### The pressure at which LaMnSbO (P4/nmm) reaches a chosen volume per atom

I looked for the pressure at which LaMnSbO (P4/nmm) has a volume per atom of 19.975 Å³, allowing 0.080 Å³ either way, using r2SCAN in the unnamed plane-wave code. Only the settings 0, 2, 4 and 6 GPa can be run, and no values in between.

I began at 4 GPa, which gave 20.478 Å³. It is known that pressure lowers the volume per atom. As the value was too high, the next run used 6 GPa, and the result was 19.991 Å³. The target is therefore reached at 6 GPa, where the value is 19.991 Å³. This required two runs.